Searching among crystals that contain iodine for a crystal with a chosen band gap

Target for this search: a band gap of 2.348 eV, within 0.100 eV, among 11 crystals that contain iodine. Candidates are calculated in turn with PBE+D3(BJ) in GPAW 26.7.0.

Each candidate's volume per atom, taken from earlier calculations, appears in the following table.

```
candidate  structure  volume per atom (Å³)
TaMoAs2I2         Cm                22.478
PbI2          P6_3mc                41.905
BiI3             R-3                42.217
ZrHfI8            P2                39.776
Mg2CdHgI8         Pm                39.793
Ag5I2F3         Immm                19.329
MgI2            R-3m                33.629
MgZnAsI         P3m1                28.436
Cs2RbI3       I4/mmm                54.698
BiSbI6          P312                41.451
WMoAs2I2          Pm                22.411
```

For crystals that contain iodine, earlier results indicate that band gap is mostly larger where volume per atom is larger. The search uses this to pick candidates.

For the first candidate, WMoAs2I2, the band gap comes out at 0.000 eV. Too low. Next is BiSbI6, whose volume per atom of 41.451 Å³ is larger, with a result of 1.857 eV. The value lies below the target. A candidate with a larger volume per atom is needed. BiI3, at 42.217 Å³, gives 2.348 eV. This crystal is the one that was looked for, and the search ends here.